The biaxial strain in the (001) plane at which Nb2W2Se7S (Pm) reaches the target mean nearest-neighbour distance

This search looks for the biaxial strain in the (001) plane at which the mean nearest-neighbour distance of Nb2W2Se7S (Pm) equals 2.5210 Å, with a tolerance of 0.0010 Å. The calculations are done with PBE+D3(BJ) in VASP 6.6.1. No setting other than -2, -1, 0, +1 and +2 % is available for a run.

At 0 %, the starting point, the result is 2.5131 Å. So far the result is too low. It is known that stretching a crystal usually moves its atoms apart. The search therefore moves to +2 %, which gives 2.5229 Å.

Between 0 % and +2 % the value crosses the target. A run at +1 %, within that interval, gives 2.5178 Å. No setting meets the tolerance. The target of 2.5210 Å lies between the results for +1 % and +2 %, which are neighbouring settings, but neither result is close enough. The closer is +2 %, with 2.5229 Å. A straight line between the two results reaches the target at about +1.6 %.